Finding the biaxial strain in the (001) plane that gives ZnF2 (rutile) a chosen density

For ZnF2 (rutile), I searched for the biaxial strain in the (001) plane that gives a density of 4.892 g/cm³ within 0.008 g/cm³, using calculations with PBEsol+D3 in SIESTA. I could only run the calculations at 0, +1, +2 and +3 %.

The first calculation was at 0 %, and the result was 4.990 g/cm³.
Because stretching a crystal usually lowers its density, and my value was too high, I tried +1 % next and obtained 4.944 g/cm³.
A straight line through the last two runs reaches the target at about +2.1 %. The nearest setting I could use was +2 %, and it gave 4.888 g/cm³.
That is close enough to the target of 4.892 g/cm³, and the search ended after three runs.

The table below lists all of my runs in the order I made them.

```
strain (%),density (g/cm³)
0,4.990
1,4.944
2,4.888
```